**Which of the crystals of four elements has the wanted volume per atom?**

We look for a crystal among 11 crystals of four elements whose volume per atom is 29.36 Å³, within 0.80 Å³. The volume per atom is calculated with r2SCAN+D3(BJ)+SOC, using the unnamed code, for one candidate after the other. For every candidate, the mean atomic mass is already known. It is given in the following table.

```
candidate    structure  mean atomic mass (u)
Ti2NbMoN2         Imm2                    52
AlBSbN           P-6m2                    43
Zn3HgTe2Se2       P3m1                   101
Nb5W3Se8S8          P1                    79
ZrHfTi2N4         Pmm2                    53
ZnBeGe2N4          I-4                    34
Cs2InAgI6        Fm-3m                   125
MgZnTeSe            Cc                    74
TiNb2CN2        I4/mmm                    46
Cs2InAgF6        Fm-3m                    60
In4TeSeS2         P3m1                    91
```

The choice of candidate is guided by earlier results for crystals of four elements, in which a higher mean atomic mass mostly came with a larger volume per atom.

We begin with ZnBeGe2N4. Its volume per atom comes out as 10.13 Å³. Too low. The next choice is In4TeSeS2, with a higher mean atomic mass of 91 u, and it yields 29.37 Å³. Since this is close enough to 29.36 Å³, we have found the crystal and stop here after two runs.